The biaxial strain in the (001) plane at which ZnCu2GeSe4 (I-42m) attains a chosen volume per atom

Here the question is at which biaxial strain in the (001) plane the volume per atom of ZnCu2GeSe4 (I-42m) comes to 21.1 Å³ (within 0.1 Å³). Calculations with PET-OMAD-S in UPET provide the answer. Runs are available at -1.5, 0, +1.5 and +3 % and at no other settings.

At 0 %, the starting point, the result is 21.4 Å³. The value so far is too high. Since stretching a crystal usually gives it more volume, the next run moved to -1.5 %, which gave 21.1 Å³. That result lies within the tolerance, and no further runs were needed. The search took two runs in total.